Calculations with PET-MAD-S 1.6 in UPET are used to find the pressure that brings the mean nearest-neighbour distance of WB (Cmcm) to 2.0775 Å within 0.0020 Å. Calculations are available only at the following settings: 0, 5, 10 and 20 GPa.

The first run, at 0 GPa, gives 2.0900 Å.

At this stage the result is too high. It is known that pressure usually brings the atoms closer together. The search therefore moves to 5 GPa, where the value is 2.0789 Å. This meets the tolerance, and the search is complete after two runs.